Our aim is a crystal with an ionisation energy of 9.1 eV, within 0.1 eV, among 8 films with (100) faces. We calculate candidates one after the other with HSE06 in VASP. Before these calculations, PBEsol relaxes all crystal structures. Earlier calculations provide the band gap of each candidate, listed below.

| candidate | crystal structure | film | band gap (eV) |
|---|---|---|---|
| YAgTe2(100) | P-42_1m | 13.8 Å | 1.5 |
| TiO2(100) | P4_2/mnm | 4.6 Å | 4.8 |
| Ga2InSb3(100) | Imm2 | 4.4 Å | 1.7 |
| RbLiSe(100) | P4/nmm | 11.4 Å | 2.9 |
| Ga2InSb2P(100) | I-4m2 | 8.5 Å | 0.8 |
| HfWO4(100) | P2_1 | 9.8 Å | 0.9 |
| LiMgAs(100) | P4/nmm | 7.9 Å | 0.7 |
| YAl4N5(100) | C2/m | 13.0 Å | 1.3 |

The choice follows a trend from earlier results for films with (100) faces: where the band gap is larger, the ionisation energy is mostly higher.

For LiMgAs(100), the first candidate, we get 3.8 eV. To bring the value up, we take RbLiSe(100), a crystal with a larger band gap of 2.9 eV. The result is 4.6 eV. The result is too low, so we move to a crystal with a larger band gap: TiO2(100), with 4.8 eV. It gives 9.1 eV. The result identifies this crystal as the one sought, which completes the search.